Problem: at which biaxial strain in the (110) plane does the minimum direct gap of SiC (zinc blende) reach 4.153 eV, to within 0.020 eV? This is answered by calculations with PBEsol in GPAW. We may carry out runs at 0, +1, +2 and +3 % and at no intermediate or additional settings.

We start at 0 % and obtain 4.444 eV. The first run, at the outermost setting, gave a value that is too high. With that, the search can only move in one direction. Next comes +2 %, with a result of 4.140 eV.

This falls within the tolerance, which ends the search. Exactly 4.153 eV corresponds, by interpolation, to about +1.91 %.